The task in this entry is to find the pressure at which the mean nearest-neighbour distance of Al2CoRu (P4/mmm) comes to 2.4904 Å, with a tolerance of 0.0020 Å. I use PET-OMat-S in UPET. For this question I am restricted to runs at 0, 3, 6 and 9 GPa.

The first run, at 3 GPa, gives 2.5164 Å.

The value so far is too high. Since pressure usually brings the atoms closer together, I move to 9 GPa, which gives 2.4906 Å. The result falls inside the tolerance, and I stop the search at this point.